# Tuning the minimum direct gap of Zn2SeS (P3m1) through the strain along [0001] under uniaxial stress

At what strain along [0001] under uniaxial stress does the minimum direct gap of Zn2SeS (P3m1) reach 3.281 eV, within 0.004 eV? Calculations with TASK in GPAW 26.7.0 answer the question. The crystal structures were relaxed beforehand with PBEsol. The calculations could be run only at -2.25, -1.5, -0.75 and 0 %.

At 0 %, the first calculation yields 3.196 eV. The first run sat at one end of the range of settings, and its result came out too low. That leaves settings on one side only. The next run, at -1.5 %, gives 3.261 eV. A straight line through the last two runs reaches the target at about -1.96 %. The nearest available setting is -2.25 %, which gives 3.281 eV. That is within the tolerance, so the search ends here.